Task: which of 8 films that contain selenium has an ionisation energy of 5.3 eV, within 0.1 eV? We calculate the ionisation energy with HSE06 in VASP 6.6.1, one candidate at a time. The crystal structures were relaxed beforehand with another method, PBEsol. For each candidate, the band gap is known from earlier work. Here are the values.

| candidate | crystal structure | film | band gap (eV) |
|---|---|---|---|
| Cd2HgSeS2(11-20) | P3m1 | 8.4 Å | 2.1 |
| SnPb2Te2Se(10-10) | P-3m1 | 11.5 Å | 0.7 |
| GeSnTeSe(010) | Cm | 10.4 Å | 0.8 |
| Sb4Te3Se3(110) | P-1 | 7.0 Å | 1.2 |
| Hg5TeSe4(100) | I-4m2 | 8.8 Å | 1.2 |
| Hf2Ti2SeO7(100) | – | 8 Å, Se at the surface | 3.9 |
| CdSe(10-10) | – | 11 Å, Se at the surface | 2.1 |
| SnPb2TeSe2(010) | Immm | 13.1 Å | 0.7 |

Which candidate comes next? For films that contain selenium, earlier results help. A larger band gap there mostly means a higher ionisation energy.

1. First we calculate Cd2HgSeS2(11-20). Its ionisation energy is 6.3 eV.
2. Too high. We move to a smaller band gap and choose Sb4Te3Se3(110), whose band gap is 1.2 eV. The result is 5.3 eV.

This is the crystal we were looking for.